Finding the biaxial strain in the (0001) plane at which HfSn2S6 (P-3m1) reaches the wanted band gap

This report tracks a search for the biaxial strain in the (0001) plane that brings the band gap of HfSn2S6 (P-3m1) to 1.28 eV within 0.02 eV, using r2SCAN+D3(BJ) in VASP 6.6.1. Runs are possible only at -3, -2, -1 and 0 %.

The first result, at 0 %, is 1.50 eV. Result of the first run: too high, at the end of the range of settings. The search therefore continues on the one remaining side, with -2 %, which gives 1.35 eV. The last two runs, joined by a straight line, point to about -2.9 %. The nearest setting available is -3 %, which gives 1.23 eV. The target of 1.28 eV lies between the results for -3 % and -2 %, which are neighbouring settings, but neither result is within tolerance. The closest is -3 %, with 1.23 eV. A straight line between the two results reaches the target at about -2.6 %.

The table lists every run above in the order it was made.

| strain (%) | band gap (eV) |
|---|---|
| 0 | 1.50 |
| -2 | 1.35 |
| -3 | 1.23 |